**Solution: choosing among sheets that contain tellurium by interlayer binding energy**

Problem: which of 11 sheets that contain tellurium has an interlayer binding energy of 0.4043 J/m², to within 0.0070 J/m²? We calculate the interlayer binding energy with rev-vdW-DF2 in VASP, one candidate at a time.

The layer spacing of every candidate is already known from previous calculations. The values are collected here:

\begin{tabular}{lrr}
\hline
candidate & form & layer spacing (Å) \\
\hline
MoTe2 & parallel, Te over a hollow & 7.044 \\
VTe2 & parallel, Te over Te & 7.561 \\
Ga2TeSe & parallel, Se over a hollow & 8.243 \\
WTeSe & parallel, Se over Te & 7.468 \\
GeSb2Te4 & turned 180°, Te over Sb & 14.067 \\
NbTeSe & turned 180°, Se over Nb & 6.729 \\
Ti2PTe2 & turned 180°, Te over Te & 10.277 \\
CdSiTe2Se & turned 180°, Te over Si & 10.326 \\
CoTe2 & parallel, Te over Te & 6.011 \\
SnBiSbTe4 & turned 180°, Te over a deeper Te & 14.158 \\
WTe2 & parallel, Te over a hollow & 7.106 \\
\hline
\end{tabular}

In earlier work on sheets that contain tellurium, crystals with a larger layer spacing mostly had a lower interlayer binding energy. We rely on this trend, within sheets that contain tellurium, to pick the next candidate. The first calculation, for VTe2, gives 0.2334 J/m². The result is below target, so CoTe2, with a smaller layer spacing of 6.011 Å, is next. It gives 0.4398 J/m². The linear estimate through the last two points is a layer spacing of about 6.278 Å. We calculate NbTeSe, whose layer spacing of 6.729 Å is closest, and get 0.4010 J/m². This crystal matches the target of 0.4043 J/m², and the search ends after three runs.